Which biaxial strain in the (100) plane brings the volume per atom of ZrHf2TiSe8 (P2) to 24.404 Å³, give or take 0.060 Å³? The calculations below, done with r2SCAN+D3(BJ) in VASP, settle it. The available runs are at -1.6, -0.8, 0, +0.8 and +1.6 %, and computing at any other setting was not possible.

At -0.8 %, the first calculation comes out at 24.101 Å³. The value so far is too low. Since stretching a crystal usually gives it more volume, the next setting to try is 0 %, which gave 24.408 Å³.

That matches 24.404 Å³ within tolerance, so the search is done. By interpolation between the runs, the setting for exactly 24.404 Å³ is near -0.010 %.